This search targets a volume per atom of 25.70 Å³, within 0.02 Å³, for Mg4Se3S (Pm). The variable is the strain along [001] under uniaxial stress, and SevenNet-0 calculations in SevenNet 0.13.0 supply each value. We restrict the runs to -3.6, -2.4, -1.2 and 0 %, and no intermediate settings are computed.

Starting at 0 %, we find 26.03 Å³. The search now has a value that is too high. Because stretching a crystal usually gives it more volume, it turns to -2.4 %, and this run produces 25.82 Å³. The two most recent runs define a straight line that meets the target at about -3.8 %. The run at -3.6 %, the nearest available setting, gives 25.70 Å³. This is within the tolerance of the target value, so the search ends.